LAK calculations in VASP are used to find at which strain along [111] under uniaxial stress the uniaxial stress of Al2Au (antifluorite) equals 0.89 GPa, within 0.20 GPa. Calculations can be carried out only at the following settings: -1, -0.5, +0.5 and +1 %.

The first run, at -0.5 %, gives -0.77 GPa. So far the result is too low, and more stretching needs more tensile stress. This points to +0.5 % as the next setting, which yields 0.76 GPa. This is within the tolerance of the target, and the search ends.